## Which pressure sets the lattice parameter a of MnBr2 (C2/m) to a given value

Calculations with rev-vdW-DF2 in VASP were used to find the pressure at which the lattice parameter a of MnBr2 (C2/m) is 6.5350 Å, within 0.0100 Å. The setting can only take the values 0, 1.5, 3 and 4.5 GPa.

First run, at 4.5 GPa: 6.3977 Å. The value so far is too low. Since pressure usually shortens the lattice parameters, the next setting to try is 1.5 GPa, which gives 6.5382 Å. This meets the target within the tolerance. Total: two runs. Interpolated between the runs, 6.5350 Å exactly corresponds to about 1.57 GPa.